Out of 8 crystals that contain tantalum, we want the one with an effective hole mass of 1.3 mₑ, give or take 0.1 mₑ. Each candidate gets its own PBE run in CP2K. Each candidate has a known minimum direct gap from earlier calculations. They are listed below.

\begin{tabular}{lrr}
\hline
candidate & structure & minimum direct gap (eV) \\
\hline
TaNbAg2O6 & R-3 & 1.60 \\
ZrTa2GeO8 & P-4m2 & 0.99 \\
TaInSi2O8 & I-4m2 & 3.76 \\
Ca2TaBiO6 & I4/m & 2.68 \\
SrLi2Ta2O7 & I4/mmm & 2.75 \\
TaNbAs2O8 & Pm & 2.19 \\
LaLuTa2O8 & P2 & 4.22 \\
TaNbAl2O8 & Immm & 1.58 \\
\hline
\end{tabular}

Here is a useful trend. Among crystals that contain tantalum, when the minimum direct gap is larger, the effective hole mass is mostly larger too. Earlier results show this. We follow it. We start with TaNbAl2O8. Its effective hole mass comes out at 1.7 mₑ. The value is too high, so we move to a smaller minimum direct gap. We take ZrTa2GeO8 (0.99 eV) and get 1.3 mₑ. That is close enough to 1.3 mₑ. We are done after two runs.